Calculations with PBE in VASP 6.6.1 are used to identify which of 12 crystals of space group P3m1 reaches a mean nearest-neighbour distance of 1.96 Å, within 0.02 Å, by taking the candidates one at a time. The mean atomic mass is already known for every candidate, and the table below lists it.

| candidate | mean atomic mass (u) |
|---|---|
| EuSnN2 | 74.7 |
| GaIn5As6 | 91.1 |
| CdHgAsCl | 105.8 |
| Ti2V3MoN6 | 35.7 |
| Si3Ge4C | 48.3 |
| NbMoCN | 53.7 |
| Ta3Co2NiSi3 | 89.3 |
| TiNb3Mo2C3 | 61.6 |
| Cd8TeSe3S4 | 87.0 |
| AlFeSbN | 54.6 |
| Si4GeC3 | 27.6 |
| Si2Ge3Sn | 65.5 |

Earlier results for crystals of space group P3m1 show that those with a higher mean atomic mass mostly have a larger mean nearest-neighbour distance as well. This trend guides the choice of which candidate to try next.

The first candidate is Ta3Co2NiSi3, and its mean nearest-neighbour distance comes out as 2.40 Å. Being above the target, the result points toward a lower mean atomic mass, so we calculate Si3Ge4C (48.3 u) and find 2.27 Å. Since the value lies above the target, we turn to a crystal with a lower mean atomic mass, namely Si4GeC3 with 27.6 u, and obtain 1.96 Å. With that, the search is over, since this crystal matches the target within the tolerance after three runs.